The formation energy of 9 crystals of four elements is to be calculated with rSCAN in VASP 6.6.1, one candidate at a time, until one meets -2.19 eV/atom within 0.09 eV/atom.

The volume per atom of each candidate is known from earlier calculations and is listed in the following table.

| candidate | volume per atom (Å³) |
|---|---|
| Mg4PbBi2P2 (P4/mmm) | 27.68 |
| ZnCdSeS (P3m1) | 24.05 |
| AlIn2Sb2As (I-4m2) | 30.98 |
| SrAl2SnO6 (P4/mmm) | 10.13 |
| KSr2AsI2 (P-6m2) | 38.45 |
| La2ScAlO6 (R-3) | 12.02 |
| ZrSnPb2O6 (Fm-3m) | 13.93 |
| VPbNO2 (P4/mmm) | 11.54 |
| BaAl2SnO6 (P4/mmm) | 10.58 |

Among crystals of four elements, a larger volume per atom has mostly gone with a higher formation energy in earlier results, which helped direct the search.

The search starts with SrAl2SnO6, for which the formation energy is -2.57 eV/atom. This is too low, so a crystal with a larger volume per atom comes next: ZrSnPb2O6, whose volume per atom is 13.93 Å³. It gives -2.18 eV/atom. Since this result lies within the tolerance, the crystal is the one sought, and no further candidates were needed.